The question is which share of Si replaced by Sn gives SiGe (zinc blende) a shear modulus of 37 GPa, with a tolerance of 1 GPa. LDA calculations in CP2K settle it. The available settings are 0, 25, 50, 75 and 100 %. No other setting can be run.

The first run, at 50 %, gives 47 GPa. Too high, but the direction is not yet clear from a single run. A second run at 75 % gives 42 GPa. Drawing a straight line through the last two results puts the target near 100 %. The run at 100 %, the nearest setting, gives 37 GPa. This is within the tolerance. The search is complete after three runs.

All runs are collected in the following table in the order they were carried out.

```
share replaced (%)  shear modulus (GPa)
50                                   47
75                                   42
100                                  37
```